Question: at which strain along [11-20] under uniaxial stress does the mean nearest-neighbour distance of TaWSe3S (P3m1) reach 2.5158 Å, within 0.0010 Å? The answer is obtained from PBE+D3(BJ) calculations in VASP. Calculations are available only at -4.5, -3, -1.5 and 0 %.

Run 1: 0 %, result 2.5236 Å.

It is known that stretching a crystal usually moves its atoms apart. As the value so far is too high, the search continued with −3 %. The result was 2.5087 Å.

By a linear estimate from the two latest runs, the target lies at about −1.6 %. The run is made at −1.5 %, the nearest possible setting, and gives 2.5158 Å.

This is within the tolerance of the target, and the search ends.